## Adjusting the share of S replaced by Te to set the mean nearest-neighbour distance of GeSeS (single layer)

This section describes a search: at which share of S replaced by Te does the mean nearest-neighbour distance of GeSeS (single layer) come to 2.492 Å, within 0.006 Å? The calculations were done with PBE, using the unnamed code. Keep in mind that calculations can be run only at 0, 25, 50, 75 and 100 %, so the answer has to be one of these settings.

The first run, at 50 %, gives 2.569 Å. Since the result is too high and the direction is not yet known, a second run follows at 100 %, giving 2.674 Å. Following a straight line through the last two runs leads to roughly 13 %. The closest available setting, 25 %, yields 2.502 Å. Still short of the target, though the direction is right. A run at 0 % gives 2.488 Å. This meets the target of 2.492 Å within the tolerance, so no further runs are needed. For reference, interpolating between runs gives about 7.1 % as the setting for exactly 2.492 Å.